SiGe5N8 (Cc): band gap against biaxial strain in the (001) plane

For SiGe5N8 (Cc), the band gap is to be brought to 2.75 eV within 0.03 eV by choosing the biaxial strain in the (001) plane. Runs use PBEsol in the unnamed code. No setting other than -2.4, -1.6, -0.8 and 0 % can be run.

A first run is made at 0 %. It gives 2.69 eV.
-1.6 % comes next and gives 2.98 eV. The opening run, made at the end of the range, came out too low, which left only one direction to search.
With the target between the results at -1.6 % and 0 %, the run at -0.8 % comes next and gives 2.84 eV.
The results for -0.8 % and 0 % lie on either side of 2.75 eV. These are adjacent settings, so there is nothing left to try, and neither is within the tolerance. Of the two, 0 % comes closer with 2.69 eV. Interpolating linearly gives about -0.32 % for the target.